## Sifting through crystals that contain oxygen in pursuit of a given mean nearest-neighbour distance

Calculations with PBEsol in VASP 6.6.1, made one candidate at a time, are used to find which of 10 crystals that contain oxygen reaches a mean nearest-neighbour distance of 1.975 Å, within 0.005 Å. For every candidate, the mean atomic mass is known in advance:

```json
[
  {"candidate": "Zr3GeO8", "structure": "P-43m", "mean atomic mass (u)": 39.52},
  {"candidate": "Zr2HfTiO8", "structure": "P2", "mean atomic mass (u)": 44.73},
  {"candidate": "Sr2TaFeO6", "structure": "P4/mmm", "mean atomic mass (u)": 50.80},
  {"candidate": "MgZn6O7", "structure": "R3m", "mean atomic mass (u)": 37.76},
  {"candidate": "HfTi2NbO8", "structure": "Cmm2", "mean atomic mass (u)": 41.26},
  {"candidate": "ScNbCd2O6", "structure": "P4/mmm", "mean atomic mass (u)": 45.87},
  {"candidate": "LiGaO2", "structure": "P3m1", "mean atomic mass (u)": 27.17},
  {"candidate": "Ba4Zr3TiO12", "structure": "Im-3m", "mean atomic mass (u)": 53.14},
  {"candidate": "Mg3Cu2O5", "structure": "I4/mmm", "mean atomic mass (u)": 28.00},
  {"candidate": "HfNbMo2O8", "structure": "P2", "mean atomic mass (u)": 49.27}
]
```

Earlier results for crystals that contain oxygen show that those with a higher mean atomic mass mostly have a larger mean nearest-neighbour distance as well, which helps to guide the choice.

The search opens with Zr3GeO8, and the result is 1.961 Å. Since the value is below the target, a crystal with a higher mean atomic mass comes next. HfTi2NbO8, whose mean atomic mass is 41.26 u, yields 1.978 Å. This crystal is the one the search set out to find.